The question addressed here is at which biaxial strain in the (001) plane the strain normal to the plane of PbTe (rock salt) comes to -0.13 %, allowing a deviation of 0.02 %. Calculations with PBEsol, run in CP2K, are used to answer it. Runs can be carried out at -3, -1.5, +1.5 and +3 % and at no other settings.

Starting at -3 %, the value obtained is 0.22 %. The value so far was too high, and since a crystal that is stretched in a plane usually gets thinner across it, the search moved to -1.5 %, which gave 0.11 %.

From a straight line through the previous two points, the target should lie at about +1.8 %. The run at +1.5 %, the closest setting available, returns -0.12 %. That result lies close enough to the target of -0.13 %, and no further runs were needed.

The table below lists every run described above in the order in which it was carried out.

| strain (%) | normal strain (%) |
|---|---|
| -3 | 0.22 |
| -1.5 | 0.11 |
| 1.5 | -0.12 |